### Crystals of two elements: matching a target bulk modulus

Among 12 crystals of two elements, one with a bulk modulus of 73 GPa is sought. The tolerance is 9 GPa. Candidates are calculated one after the other with vdW-DF-C09 in SIESTA.

The volume per atom of every candidate is known from earlier calculations. It is listed below.

| candidate | volume per atom (Å³) |
|---|---|
| VS2 (CdI2 type) | 16.3 |
| CdSb2 (Pna2_1) | 35.1 |
| AlN (P-6m2) | 11.3 |
| WO3 (ReO3 type) | 13.9 |
| Li3Sb (Fm-3m) | 17.6 |
| GaP (wurtzite) | 20.7 |
| CaCl2 (R-3m) | 26.2 |
| ZrS2 (CdI2 type) | 21.7 |
| InP (wurtzite) | 26.0 |
| ZnCl2 (R-3m) | 20.5 |
| MgSe (zinc blende) | 26.8 |
| WMo (CsCl type) | 15.6 |

Earlier results for crystals of two elements show a trend. Those with a larger volume per atom mostly have a lower bulk modulus. This guides the choice. The rule applies only to crystals of two elements.

The opening candidate is WMo, with a result of 308 GPa. The result is above the target. So a crystal with a larger volume per atom comes next: CdSb2, at 35.1 Å³. It yields 43 GPa. Too low. The next pick is MgSe, whose volume per atom is smaller, at 26.8 Å³. The result is 47 GPa. The value falls short. A smaller volume per atom should help. InP has 26.0 Å³ and gives 64 GPa. It matches the target of 73 GPa. The search stops after four runs.